Using PBEsol in VASP, we searched among 13 crystals that contain boron for one whose formation energy is −0.31 eV/atom, allowing a deviation of 0.06 eV/atom, and calculated the candidates one by one. Previous calculations provide the volume per atom for all candidates, which are summarised in the table that follows.

```
candidate,structure,volume per atom (Å³)
RbBe2BO3F2,R32,12.6
Al4BSb3As2,Cm,24.3
FeCoB,Ima2,8.5
MgAlB2C2,Pmm2,10.6
Al4InBN6,P3m1,10.5
MnWMoB2,Cmmm,10.4
Li3Ti2Ir3B,R3m,12.6
ZrAg3B2,P6/mmm,14.1
GaInB2N4,P2/m,11.2
AlGaB2Sb4,Pmm2,23.1
Hg3Ge3B2C2,P-6m2,16.2
InBSbP,Pmm2,21.2
InB4Sb4P,I-4,18.8
```

The selection was guided by the trend seen earlier for crystals that contain boron, in which a larger volume per atom mostly comes with a higher formation energy. A first calculation, for MgAlB2C2, yielded a formation energy of 0.26 eV/atom. The result was too high. We therefore chose a candidate with a smaller volume per atom, FeCoB with 8.5 Å³, and obtained −0.35 eV/atom. The search therefore stopped with this crystal as the one being looked for.